# Tuning the mean nearest-neighbour distance of GeSb2Te4 (single layer) by biaxial strain in its plane

For GeSb2Te4 (single layer), the aim is a mean nearest-neighbour distance of 2.9744 Å within 0.0010 Å, reached by varying the biaxial strain in its plane. The runs use PET-MAD-S 1.6 in UPET 0.3.1. Runs can be carried out at -0.75, 0, +0.75 and +1.5 %, and at no other setting.

The opening run is made at 0 % and gives 2.9679 Å.

Physical reasoning fixes the next step. The present value is too low, and stretching a crystal usually moves its atoms apart, so the search continues with +0.75 %, giving 2.9745 Å.

With the result inside the tolerance, the search is complete after two runs.

The runs, interpolated, indicate that 2.9744 Å is met exactly at about +0.739 %.